# MnN (I4/mmm): maximum atomic spin moment as a function of biaxial strain in the (001) plane

The question is at which biaxial strain in the (001) plane the maximum atomic spin moment of MnN (I4/mmm) reaches 2.256 μB, within 0.010 μB. Calculations with LDA in the unnamed code answer it. Each run must use one of the settings -1, 0, +1 and +2 %.

Run one is at 0 %. It gives 2.342 μB.

The value is too high. One run gives no direction. The second run, at +2 %, yields 2.477 μB.

A straight line through the two latest points reaches the target at roughly −1.3 %. The setting −1 % comes closest. The run there gives 2.257 μB.

This is close enough to the target. No further runs are needed.

Every run is listed in the table that follows. The rows keep the order in which the runs were made.

| strain (%) | max. spin moment of an atom (μB) |
|---|---|
| 0 | 2.342 |
| 2 | 2.477 |
| −1 | 2.257 |